Which of the films with (10-10) faces has the wanted electron affinity

The target is an electron affinity of 4.329 eV, within 0.080 eV. The candidates are 12 films with (10-10) faces. They are calculated one after the other with PBE+D3(BJ) in VASP. The crystal structures were relaxed beforehand with PBEsol. The table lists the band gap of each candidate from earlier calculations.

| candidate | crystal structure | film | band gap (eV) |
|---|---|---|---|
| CaMgO2(10-10) | R-3m | 5.5 Å | 2.15 |
| AlN(10-10) | wurtzite | 10.8 Å | 2.68 |
| ZnSe(10-10) | wurtzite | 13.8 Å | 1.68 |
| Mg2ZnO3(10-10) | P-3m1 | 5.2 Å | 1.30 |
| ZnTe(10-10) | wurtzite | 7.4 Å | 1.81 |
| InAs(10-10) | wurtzite | 14.9 Å | 0.44 |
| GaAs(10-10) | wurtzite | 13.9 Å | 0.83 |
| SiC(10-10) | P6_3mc | 10.7 Å, H-capped | 2.57 |
| AlInO3(10-10) | P6_3/mmc | 11.3 Å | 1.35 |
| CdPbS2(10-10) | R-3m | 6.9 Å | 1.22 |
| AlP(10-10) | wurtzite | 16.7 Å | 1.81 |
| CdTe(10-10) | P3_121 | 9.1 Å | 0.64 |

Earlier results for films with (10-10) faces show that a larger band gap mostly goes with a smaller electron affinity. This guides the choice among these candidates.

For the first candidate, Mg2ZnO3(10-10), the electron affinity is 4.227 eV. Since the result is too low, the next choice is CdPbS2(10-10), with a smaller band gap of 1.22 eV. The calculation gives 4.243 eV. Too low. Next comes GaAs(10-10), whose band gap is smaller at 0.83 eV. Its result is 4.015 eV. Contrary to the rule of thumb, GaAs(10-10) moved the result away from the target. The band gap does not account for everything. More candidates follow. Since the result is too low, the next choice is InAs(10-10), with a smaller band gap of 0.44 eV. The calculation gives 4.376 eV. This crystal meets the target. No further candidates are needed.